### How I found the biaxial strain in the (0001) plane for a chosen density in MoN (P6_3/mmc)

To find the biaxial strain in the (0001) plane that brings the density of MoN (P6_3/mmc) to 9.03 g/cm³ (within 0.03 g/cm³), I ran a series of PBE calculations in VASP. I can only run the calculations at -2, -1, 0, +1 and +2 %, so the answer has to come from one of those settings.

At -1 % the first calculation gives 9.17 g/cm³.

The result so far is too high, and stretching a crystal usually lowers its density. That points to 0 %, and the run there gave 9.03 g/cm³. That meets the target within the tolerance, after two runs.